Finding the strain along [010] under uniaxial stress that gives Hf2TiNbO8 (P2) a chosen mean nearest-neighbour distance

For Hf2TiNbO8 (P2), we look for the strain along [010] under uniaxial stress that gives a mean nearest-neighbour distance of 1.989 Å within 0.001 Å. The mean nearest-neighbour distance is calculated with PBEsol, using VASP 6.6.1. Runs can be done at -1.5, -0.75, 0, +0.75 and +1.5 %, and at no other setting.

The first run, at 0 %, gives 1.993 Å. At this point the result is too high. It is known that stretching a crystal usually moves its atoms apart. Applying this, the next setting is -0.75 %, and the run gives 1.991 Å. A straight line through the last two runs reaches the target at about -1.50 %. The nearest available setting is -1.5 %, and it gives 1.989 Å. The target is reached at -1.5 %, where the result is 1.989 Å. This required three runs.